The search looks among 12 crystals of four elements for one with a formation energy of -0.901 eV/atom, within 0.070 eV/atom. Each candidate is calculated in turn with r2SCAN in VASP.

The table lists the candidates with their known mean atomic mass.

```
candidate    structure  mean atomic mass (u)
Y2Sc3InN6         C2/m                 42.63
TaNbAsP             Pc                 94.94
Sc2Al3InN6       P-3m1                 30.81
Cu2HgSnSe4         I-4                 95.28
Sc6Al3InN10       Amm2                 30.28
Al2Ga3InP6        P3m1                 46.98
GaBAsP            P3m1                 46.61
NaTi2BiO6         C2/m                 42.37
TaNbWC3           I4mm                 82.29
Ag3Ir3W4Mo2         Pm                152.29
BeCdSi2P4          I-4                 37.69
Al4Ni2RhIr        Pmm2                 65.06
```

Among crystals of four elements, a higher mean atomic mass mostly goes with a higher formation energy, according to earlier results. The search made use of this.

The first candidate is TaNbWC3. Its formation energy is -0.396 eV/atom. The result is too high. The next crystal, Al4Ni2RhIr, has a lower mean atomic mass of 65.06 u. It yields -0.888 eV/atom. With -0.888 eV/atom, Al4Ni2RhIr meets the target. The search ends here.